To find a crystal among 9 crystals that contain copper with a minimum direct gap of 2.6 eV to within 0.1 eV, sequential mTASK calculations were carried out in VASP. The crystal structures had been relaxed with r2SCAN before these calculations.

The previously known mean atomic mass of the candidates is tabulated below.

\begin{tabular}{lrr}
\hline
candidate & structure & mean atomic mass (u) \\
\hline
Mg2AlCuS4 & I-42m & 33.4 \\
CuAgSb2Se4 & Pmn2\_1 & 91.4 \\
In2CuAgTe4 & I-4 & 113.9 \\
GaCuO2 & R-3m & 41.3 \\
InCuTe2 & P-4m2 & 108.4 \\
CuBC4N4 & P-43m & 17.8 \\
CuAgSb2S4 & Pmn2\_1 & 67.9 \\
InCuSe2 & P-4m2 & 84.1 \\
HfZnCu2S4 & I-42m & 62.4 \\
\hline
\end{tabular}

The selection relied on a trend observed earlier for crystals that contain copper: where the mean atomic mass was higher, the minimum direct gap was mostly smaller.

The search started with CuBC4N4 and obtained 4.0 eV.

The value lay above the target, and the search moved to a higher mean atomic mass. The candidate HfZnCu2S4, with a mean atomic mass of 62.4 u, gave 1.9 eV.

The last two results, joined by a straight line, pointed to a mean atomic mass of about 47.5 u. Among those left, GaCuO2 was closest at 41.3 u, and it gave 2.6 eV.

This value fell within the tolerance, so the crystal was accepted and the search was concluded.